From 9 crystals that contain mercury, a crystal with an elastic constant C11 of 120 GPa, within 3 GPa, is to be found. Candidates are calculated singly with SevenNet-0 in SevenNet. For each candidate, the volume per atom from previous calculations is shown in the table below.

| candidate | structure | volume per atom (Å³) |
|---|---|---|
| Hg6SeS5 | P3m1 | 27.7 |
| Cu5HgSbO6 | P-31c | 12.6 |
| HgS | zinc blende | 27.1 |
| Ca2Hg3Sn | R-3m | 27.4 |
| NaCuHg | P-6m2 | 21.4 |
| Zn7HgTe2S6 | P3m1 | 23.3 |
| Cu7HgTe2S6 | P3m1 | 20.3 |
| CaHgC2O6 | R-3 | 12.8 |
| HgCdSe2 | P3m1 | 30.5 |

Earlier results for crystals that contain mercury show that those with a larger volume per atom mostly have a lower elastic constant C11. This is used to guide the choice of candidates. The first candidate is Ca2Hg3Sn, with an elastic constant C11 of 63 GPa. This is too low, so a crystal with a smaller volume per atom is taken next: CaHgC2O6, with 12.8 Å³. It gives 122 GPa. This crystal is therefore the one that was sought, and the search ends.